Task: find the strain along [100] under uniaxial stress at which the band gap of CaCdS2O8 (Amm2) reaches 5.61 eV, within 0.01 eV. Calculations with HSE06@PBE in GPAW 26.7.0. Before the runs, all structures had been relaxed with PBEsol. Runs are available only at -1.2, 0, +1.2 and +2.4 %.

The first calculation, at 0 %, gives 5.52 eV.
Too low. One run does not show the direction, so a second run at −1.2 %: 5.61 eV.
The result is close enough to 5.61 eV. Search ends.